**Reaching a chosen density in Pb5SeS4 (C2/m) by adjusting biaxial strain in the (001) plane**

Calculations with r2SCAN in VASP 6.6.1 are used to determine the biaxial strain in the (001) plane at which the density of Pb5SeS4 (C2/m) comes to 7.30 g/cm³, within a tolerance of 0.02 g/cm³. The calculations, however, can only be carried out at -1.5, 0, +1.5 and +3 %, and at no other settings.

We begin at −1.5 %, where the calculation yields 7.73 g/cm³. The result up to this point is too high. It is known that stretching a crystal usually lowers its density, so the setting has to be shifted accordingly, and with +1.5 % the calculation gives 7.45 g/cm³. A linear estimate from the last two runs places the target at roughly +3.1 %, so the next run is at the nearest available setting, +3 %. It gives 7.31 g/cm³. After three runs, the setting +3 % gives 7.31 g/cm³, which satisfies the target of 7.30 g/cm³.